The objective is a band gap of 0.67 eV for B2PN (P-6m2), to within 0.01 eV, by adjusting the pressure. Each run is a GFN1-xTB calculation in tblite 0.8.0. Calculations are available only at the following settings: 0, 1, 2 and 3 GPa.

At 2 GPa, the initial run gives 0.63 eV. Since the result falls short of the target and the direction is not yet known, a further run is made at 3 GPa, giving 0.59 eV. A straight line through the last two runs reaches the target at about 1.0 GPa. The nearest available setting is 1 GPa, which gives 0.67 eV. The result is close enough to the target, and the search stops after three runs.